To find which of 10 crystals of space group I-4 that contain sulfur reaches an effective hole mass of 2.45 mₑ (within 0.06 mₑ), I ran PBE in VASP on one candidate after another.

For each candidate, the minimum direct gap is known from earlier calculations and is shown below.

```
candidate  minimum direct gap (eV)
HfSnS4                         1.6
GaCu2BS4                       1.6
GaInCu2S4                      0.3
ZnIn2S4                        1.6
Sc2CdS4                        2.6
AlGaCu2S4                      1.1
ScPS4                          1.6
InCuGeS4                       1.1
Al2CuAgS4                      1.6
Zn4TeSe2S                      1.2
```

I chose the next candidate using a trend from earlier results: for crystals of space group I-4 that contain sulfur, a larger minimum direct gap mostly means a larger effective hole mass.

The first candidate is Zn4TeSe2S, and its effective hole mass comes out as 0.23 mₑ. To bring the value up, Sc2CdS4 is chosen for its larger minimum direct gap (2.6 eV). Result: 2.47 mₑ. So this is the crystal I was looking for.